# Search for the biaxial strain in the (001) plane that gives Mn3FeNi12 (P4/mmm) a target maximum atomic spin moment

The question is at which biaxial strain in the (001) plane the maximum atomic spin moment of Mn3FeNi12 (P4/mmm) reaches 2.979 μB, within 0.004 μB. Calculations with PBEsol in FLEUR answer it. The calculations used structures relaxed earlier with LDA. Only the settings 0, +1.5, +3 and +4.5 % are available for runs.

A first run at +4.5 % gives 3.038 μB. The first run used a setting at one end of the range. Its result was too high. Only settings on one side now remain. The next run uses +1.5 %. It gives 2.978 μB. This matches the target of 2.979 μB closely enough. The search ends.